**Finding the share of F replaced by Cl that gives RbF (rock salt) a target band gap**

The target here is a band gap of 4.878 eV for RbF (rock salt), accepted within 0.070 eV. Runs at different values of the share of F replaced by Cl are calculated with PBE+D3 in SIESTA until one meets it. No run can be made at settings other than 0, 25, 50 and 75 %.

A first run is made at 25 %. It gives 5.023 eV. This is above the target, and a single run does not show which way to move, so a second run is made at 75 %. It gives 4.426 eV.

The target lies between the results at 25 % and 75 %, so the next run is at 50 %, between the two. It gives 4.678 eV. Since 25 % and 50 % are neighbours among the available settings and their results bracket 4.878 eV without either being within the tolerance, no setting satisfies the search. The best available is 25 %, at 5.023 eV. Linear interpolation gives about 36 % for the target.